### Matching a desired elastic constant C13 across crystals that contain aluminium

To find a crystal among 14 crystals that contain aluminium with an elastic constant C13 of 35.6 GPa (within 3.0 GPa), candidates were calculated one after another at the MACE-MPA-0+D3(BJ) level using MACE. From earlier calculations, the formation energy is available for all candidates. These values are listed below.

| candidate | formation energy (eV/atom) |
|---|---|
| AlGa2As3 (P3m1) | -0.3555 |
| Al4GaInN6 (P3m1) | -1.0965 |
| Y2AlInN4 (R3m) | -1.1002 |
| ScAl3O6 (R3) | -3.3424 |
| AlInS3 (R32) | -0.8823 |
| Al2HgSiO6 (P-3m1) | -2.1757 |
| Al4AsP3O16 (I-4) | -2.6532 |
| Zn2Al2CdO6 (R3m) | -2.1402 |
| AlAgSe2 (I-42d) | -0.5882 |
| YScAlN3 (P3m1) | -1.6545 |
| Al3BP2N2 (P-4m2) | -0.8399 |
| ScAlO3 (R32) | -3.4333 |
| AlAgTe2 (P3m1) | -0.1919 |
| Al2Ga2InSb5 (R3m) | -0.0766 |

In earlier results for crystals that contain aluminium, crystals with a higher formation energy mostly had a lower elastic constant C13, which guides the selection here.

Calculated first, ScAl3O6 has an elastic constant C13 of 114.0 GPa.

With the result above the target, we turned to Al3BP2N2, whose formation energy of -0.8399 eV/atom is higher, and found 107.4 GPa.

The value lies above the target, and the next candidate, AlAgTe2, has a higher formation energy of -0.1919 eV/atom. It yields 41.8 GPa.

On a linear estimate, the target should be met at a formation energy near -0.1307 eV/atom. Al2Ga2InSb5, with a formation energy of -0.0766 eV/atom, is the nearest of the remaining crystals and gives 31.2 GPa.

The search therefore concludes without finding a suitable crystal. According to the guiding rule and the values obtained so far, the formation energy of the wanted crystal should lie between -0.1919 eV/atom and -0.0766 eV/atom, but every untried candidate lies outside this window. The nearest value, 31.2 GPa, was found for Al2Ga2InSb5.